### Finding the biaxial strain in the (0001) plane at which LaLuO3 (P3m1) has the required density

This section looks for the biaxial strain in the (0001) plane at which the density of LaLuO3 (P3m1) is 8.58 g/cm³, within 0.01 g/cm³. All runs use PBEsol in VASP. Calculations can be carried out only at the following settings: -0.75, 0, +0.75 and +1.5 %.

Starting at 0 %, the result is 8.52 g/cm³.

Because stretching a crystal usually lowers its density, a value that is too low indicates which side to search next. The choice is -0.75 %, giving 8.58 g/cm³.

This meets the target of 8.58 g/cm³ within the tolerance, and no further runs are needed after two runs.